### Finding the biaxial strain in the (111) plane that gives NbRh3 (Cu3Au type) a wanted Fermi velocity

For NbRh3 (Cu3Au type) I look for the biaxial strain in the (111) plane that brings the Fermi velocity to 6.118 ×10⁵ m/s within 0.020 ×10⁵ m/s. The runs are MS0 calculations done in VASP. I can only run calculations at the following settings: -3, -2, -1 and 0 %.

Beginning with 0 %, I get 5.873 ×10⁵ m/s. The first run used a setting at one end of the available range, and its result was too low. Only the settings on one side of it are left, so I run -2 % next. It gives 6.105 ×10⁵ m/s. The result falls inside the tolerance, and I stop the search at this point.